A wanted volume per atom for CrPdO2 (C2/m): finding the right strain along [010] under uniaxial stress

For CrPdO2 (C2/m), a volume per atom of 11.859 Å³ is wanted, with a tolerance of 0.020 Å³. The strain along [010] under uniaxial stress is changed from run to run, and the volume per atom is calculated each time with MACE-MPA-0 in MACE 0.3.16. Calculations can be run only at the following settings: -3, -1.5, 0, +1.5 and +3 %.

A value of 12.026 Å³ is found in the first run, which is made at 0 %. A value that is too high has been obtained. As stretching a crystal usually gives it more volume, the next run is made at -1.5 %. This run yields 11.943 Å³.

If a straight line is drawn through the last two results, the target is reached at about -3.0 %. The run is made at the nearest available setting, -3 %, and gives 11.855 Å³. The result is close enough to the target, 11.859 Å³, and no further runs are needed. In total, three runs were made.